The aim is to find, among 14 crystals that contain germanium, one with a Debye temperature of 145.96 K within 20.00 K. Candidates are calculated one by one using MACE-MPA-0 in MACE.

The candidates and their mean nearest-neighbour distance, as found in earlier calculations, are as follows.

```
candidate     structure  mean nearest-neighbour distance (Å)
TiSi2GeO8          Immm                                 1.83
GePb2C             P3m1                                 2.44
Ga2Ge            I4/mcm                                 2.72
PdPt3SiGe          Pmma                                 2.52
Ti2Mo2Si5Ge3       Amm2                                 2.62
HfSi2GeO8          Pmm2                                 1.82
V2Ni6Si3Ge         P3m1                                 2.40
Ru6Si2Ge          P-62m                                 2.40
Na4GeO3              Cc                                 2.10
CoNiSiGe           P2_1                                 2.37
TiVGe             P-62m                                 2.57
SiGeSnPb2C3        Pmm2                                 2.16
SiGeS3O              P1                                 1.93
GeC            wurtzite                                 2.00
```

In earlier results for crystals that contain germanium, crystals whose mean nearest-neighbour distance is larger mostly have a Debye temperature that is lower. This trend steers the search.

First, CoNiSiGe is calculated, giving 448.66 K. Too high. The next choice is Ga2Ge, whose mean nearest-neighbour distance of 2.72 Å is larger, and it yields 132.98 K. That matches the target within the tolerance, and the search stops.